Using PET-OMat-S in UPET 0.3.1, we calculate the maximum zone-centre phonon frequency without LO shift of 10 crystals of space group R3m one by one until we find a maximum zone-centre phonon frequency without LO shift of 179 cm⁻¹ within 20 cm⁻¹. Before starting, it helps to collect what earlier calculations tell us about the bulk modulus of each candidate:

| candidate | bulk modulus (GPa) |
|---|---|
| Mg5Se2S3 | 49.4 |
| Ta2AlC | 188.3 |
| Si4Ge5Sn | 64.0 |
| TiNb3C2N2 | 274.7 |
| Co2Ni2Pt | 200.4 |
| GaInSb2 | 39.4 |
| In3Au2Sb | 52.7 |
| Zn3Cd2SeS4 | 57.9 |
| Al4In3As4P3 | 62.9 |
| CaMgSi2Ge2 | 55.2 |

Earlier results for crystals of space group R3m show that those with a higher bulk modulus mostly have a higher maximum zone-centre phonon frequency without LO shift. We use this to decide which candidate to try next. For Si4Ge5Sn, the first crystal we calculate, the maximum zone-centre phonon frequency without LO shift is 391 cm⁻¹. That is too high, so the next candidate has a lower bulk modulus: GaInSb2, with 39.4 GPa. It gives 193 cm⁻¹. So this is the crystal we were looking for.